Tuning the maximum zone-centre phonon frequency without LO shift of GaN (wurtzite) by pressure

Which pressure gives GaN (wurtzite) a maximum zone-centre phonon frequency without LO shift of 709 cm⁻¹, within 2 cm⁻¹? Runs with PBEsol in VASP settle it. You can run the calculation at 0, 2.5, 5 and 7.5 GPa, but at no other setting.

The first run, at 0 GPa, gives 677 cm⁻¹. Since the first run, at an extreme setting, came out too low, the search can only move in one direction. 2.5 GPa is next and yields 689 cm⁻¹. A linear estimate based on the last two runs gives about 6.7 GPa. The closest setting available is 7.5 GPa, with 710 cm⁻¹. That meets the target 709 cm⁻¹ within the tolerance. Search complete after three runs.